Among 12 crystals of four elements, which one reaches an estimated Vickers hardness of 5.2 GPa, within 0.2 GPa? Calculations with PET-OMat-S in UPET go through them one at a time. The table below shows each candidate's bulk modulus, as found in earlier calculations.

| candidate | bulk modulus (GPa) |
|---|---|
| GaIn4SbAs4 (Imm2) | 47.19 |
| AlB3As2P2 (Cm) | 114.13 |
| AlGa4In3As8 (Pm) | 55.20 |
| GaIn2SbAs2 (Imm2) | 47.04 |
| Al5InAs2N4 (Cm) | 112.30 |
| Al6Sb2As3P (Pm) | 61.50 |
| Al2Ga2Sb3P (Cmm2) | 51.77 |
| SiGeSnN4 (Pm) | 145.42 |
| Ga2In2Sb3As (R3m) | 42.20 |
| Al5SbAs3P (Cm) | 65.26 |
| Al2Ga2AsP3 (Amm2) | 74.56 |
| Al2GaAs2P (Cm) | 69.31 |

In earlier results for crystals of four elements, a higher estimated Vickers hardness mostly came with a higher bulk modulus, so the bulk modulus serves as a guide.

1. The search opens with Al2GaAs2P, and the result is 6.3 GPa.
2. Too high, so the next pick has a lower bulk modulus. That is AlGa4In3As8, at 55.20 GPa, and it comes out at 4.8 GPa.
3. Using a linear estimate, a bulk modulus of about 58.96 GPa should hit the target. The best match left is Al6Sb2As3P, with 61.50 GPa, and its result is 5.2 GPa.

This crystal meets the target, so the search is done.